Using PBEsol in VASP 6.6.1, we look for the biaxial strain in the (0001) plane that gives ScGaN2 (R-3m) a density of 5.796 g/cm³, within 0.006 g/cm³. We are restricted to the settings -0.5, 0, +0.5 and +1 %, since these are the only ones for which calculations can be run.

Starting at 0 %, we find 5.750 g/cm³.

It helps here to recall that stretching a crystal usually lowers its density. The value obtained so far is too low, so the next run uses −0.5 %, on the side this indicates, and yields 5.793 g/cm³. So −0.5 % is the setting we sought: it gives 5.793 g/cm³, close enough to 5.796 g/cm³.